Setting the minimum direct gap of Mo2Te2SeS (P3m1) through the biaxial strain in the (0001) plane

We search for the biaxial strain in the (0001) plane that brings the minimum direct gap of Mo2Te2SeS (P3m1) to 0.581 eV ± 0.010 eV. All runs use PBE+D3(BJ) in GPAW 26.7.0. Runs are possible only at -1.5, -0.75, 0 and +0.75 %.

A first calculation at 0 % yields 0.401 eV. This is too low. One run does not show which way to go, so a second run is made at -0.75 %. It gives 0.487 eV. A linear estimate from the last two runs puts the target near -1.57 %. We run at -1.5 %, the closest setting, and get 0.580 eV. The target is met within the tolerance, and the search is complete.